Among 10 films that contain aluminium, the search looks for a surface energy of 1.36 J/m², within 0.02 J/m². Each candidate is calculated in turn with EAM in LAMMPS.

Candidates and their mean nearest-neighbour distance, known from earlier calculations:

| candidate | crystal structure | film | mean nearest-neighbour distance (Å) |
|---|---|---|---|
| AlAg8(100) | I4/mmm | 8.5 Å | 2.8215 |
| AlCoAgPt(110) | F-43m | 8.6 Å | 2.5755 |
| AlCuAg(11-20) | P3m1 | 5.6 Å | 2.5903 |
| AlCu4(10-11) | R-3m | 9.0 Å | 2.5131 |
| Al2Ni(010) | P2_1/m | 4.2 Å | 2.5210 |
| TaAlCo2(110) | Heusler | 8.3 Å | 2.5763 |
| Al2CoNi(001) | P2_1 | 13.7 Å | 2.3876 |
| Al3Ni(010) | C2/m | 5.6 Å | 2.5656 |
| AlAg4(10-11) | R-3m | 10.0 Å | 2.8025 |
| TiAl2(010) | Cmmm | 18.2 Å | 2.8209 |

Earlier results show a pattern for films that contain aluminium. Those with a larger mean nearest-neighbour distance mostly have a lower surface energy, which guides the next pick.

The search starts with Al2Ni(010), which gives 1.51 J/m². Too high, so next is Al3Ni(010), with its larger mean nearest-neighbour distance (2.5656 Å). It comes out at 1.38 J/m². The match to 1.36 J/m² identifies this crystal as the one sought. Two runs were made in all.